I want to find the pressure at which TiGa5Co (P4/mmm) has a lattice parameter c of 6.43 Å, within 0.01 Å. For this I use PBE in GPAW 26.7.0. My calculations are limited to the following settings: 0, 3, 6 and 12 GPa.

The first run, at 0 GPa, gives 6.52 Å. So far the result is too high, and I know that pressure usually shortens the lattice parameters. That points me to 3 GPa. It gives 6.47 Å. The linear estimate from the last two runs is about 5.4 GPa. The nearest setting I can use is 6 GPa, and there I obtain 6.43 Å. The result lies within the tolerance of the target, so I am done after three runs.